# Crystals that contain copper: which one has the wanted transverse speed of sound

Among 8 crystals that contain copper, one with a transverse speed of sound of 2.23 km/s is sought, within 0.03 km/s. The candidates are calculated one by one with PET-OMAD-S in UPET. Earlier calculations give the volume per atom for every candidate. They are listed here.

<table>
<tr><th>candidate</th><th>structure</th><th>volume per atom (Å³)</th></tr>
<tr><td>InCuAg2</td><td>Pmn2_1</td><td>16.35</td></tr>
<tr><td>Cu6Pt</td><td>C2/m</td><td>11.95</td></tr>
<tr><td>TiAlCu2</td><td>Heusler</td><td>13.21</td></tr>
<tr><td>ZnCuAgSnTe4</td><td>Ama2</td><td>29.68</td></tr>
<tr><td>LiCu2</td><td>CdI2 type</td><td>11.82</td></tr>
<tr><td>Cu4I3Br</td><td>P-43m</td><td>25.24</td></tr>
<tr><td>LiLuCu2</td><td>Heusler</td><td>16.32</td></tr>
<tr><td>InCuO2</td><td>R-3m</td><td>13.65</td></tr>
</table>

Among crystals that contain copper, a larger volume per atom usually goes with a lower transverse speed of sound. The search uses this to pick the next candidate.

Candidate one is TiAlCu2. Its calculated transverse speed of sound is 2.82 km/s.

The value is too high. The next crystal, LiLuCu2, has a larger volume per atom of 16.32 Å³. The result is 0.86 km/s.

The linear estimate for the volume per atom is about 14.15 Å³. Of the remaining crystals, InCuO2 is closest, at 13.65 Å³. The value is 2.27 km/s.

Result: none found. The volume per atom sought lies between 13.65 Å³ and 16.32 Å³, judging by the search rule and the data gathered. Every candidate inside that window has already been tried. The best result belongs to InCuO2, at 2.27 km/s.